The task was to identify, among 9 films with (110) faces, a crystal with an ionisation energy of 8.3 eV ± 0.1 eV. I calculated candidates one by one using PBE in GPAW. The table below gives the band gap of each candidate, taken from earlier calculations.

```
candidate,crystal structure,film,band gap (eV)
LiCuH2(110),I-42d,6.0 Å,1.66
K6BrCl5(110),P2/m,11.8 Å,3.34
C(110),diamond,"8.8 Å, H-capped",2.12
ScPO4(110),I4_1/amd,4.7 Å,4.04
AlSb(110),zinc blende,17.6 Å,0.71
KBH4(110),F-43m,7.1 Å,5.02
K2SiF6(110),Fm-3m,8.8 Å,6.61
CsTlICl(110),P4mm,10.6 Å,2.89
InCuSe2(110),I-42d,4.1 Å,1.18
```

Earlier results for films with (110) faces show that those with a larger band gap mostly have a higher ionisation energy. I use this to guide the choice.

Starting candidate: ScPO4(110), result 7.8 eV.

Since the value falls short of the target, I took KBH4(110), whose band gap is larger at 5.02 eV. The result was 6.3 eV.

Contrary to the rule of thumb, KBH4(110) lies further from the target. The band gap is evidently not all that counts, and I went on with further candidates. Since the value falls short of the target, I took K2SiF6(110), whose band gap is larger at 6.61 eV. The result was 8.3 eV.

With this result inside the tolerance, I have found the crystal, after three runs.